# A target mean nearest-neighbour distance among crystals with the cubic perovskite structure that contain fluorine

Which of 12 crystals with the cubic perovskite structure that contain fluorine has a mean nearest-neighbour distance of 2.131 Å, within 0.020 Å? We calculate the mean nearest-neighbour distance for one candidate at a time, with SevenNet-l3i5 in SevenNet.

For all candidates the mean atomic mass is known in advance. Here it is:

| candidate | mean atomic mass (u) |
|---|---|
| CsHgF3 | 78.10 |
| KCdF3 | 41.70 |
| KZnF3 | 32.29 |
| KNiF3 | 30.96 |
| LiMgF3 | 17.65 |
| RbNiF3 | 40.23 |
| BaLiF3 | 40.25 |
| KHgF3 | 59.34 |
| NaZnF3 | 29.07 |
| KMgF3 | 24.08 |
| KPbF3 | 60.66 |
| NaMgF3 | 20.86 |

We draw on earlier results for crystals with the cubic perovskite structure that contain fluorine. In these, a higher mean atomic mass mostly means a larger mean nearest-neighbour distance. That steers the choice.

First we calculate KCdF3. We get 2.420 Å. The result lies above the target. The next candidate needs a lower mean atomic mass. We take LiMgF3 (17.65 u) and get 2.116 Å. That matches the target of 2.131 Å, and we stop here after two runs.